This search finds the pressure for which BaZrAl2O6 (P2_1/c) reaches a mean nearest-neighbour distance of 1.8724 Å, with a tolerance of 0.0010 Å. Runs use PET-OMat-S in UPET 0.3.1. The answer must come from runs at 0, 2.5, 5 and 10 GPa, since these are the only settings that can be computed.

Run 1 is at 0 GPa: 1.8870 Å. Pressure usually brings the atoms closer together. As the value is too high, 5 GPa is the next setting to try. It gives 1.8721 Å. At 5 GPa, with 1.8721 Å, the target of 1.8724 Å is met. The search took two runs.